The aim is to find the biaxial strain in the (0001) plane that brings the volume per atom of KBrO3 (R3m) to 16.99 Å³, with a tolerance of 0.03 Å³. Runs were done with PBEsol in VASP. Calculations can be carried out at 0, +1.2, +2.4 and +3.6 % only.

The first run, at 0 %, gives 16.65 Å³. The value so far is too low. Since stretching a crystal usually gives it more volume, the next run uses +2.4 %, which gives 17.00 Å³. The result is close enough to the target of 16.99 Å³, and two runs were needed in total. If the runs are interpolated, exactly 16.99 Å³ corresponds to about +2.33 %.